The task is to find the share of Os replaced by Ru at which AlOs (CsCl type) has a density of states near the Fermi level of 0.75 states/eV per atom, to within 0.01 states/eV per atom. The calculations use LAK in VASP 6.6.1. The choice of settings is limited to 0, 25, 50, 75 and 100 %.

A first run at 25 % returns 0.66 states/eV per atom. Too low, but a single point does not tell the direction. The second run, at 0 %, gives 0.64 states/eV per atom. Since the last change led away from the target, we try 75 % instead and obtain 0.71 states/eV per atom. The last step went the right way but not far enough. The next run, at 100 %, gives 0.75 states/eV per atom. The run at 100 % gives 0.75 states/eV per atom and meets the target. In total the search needed four runs.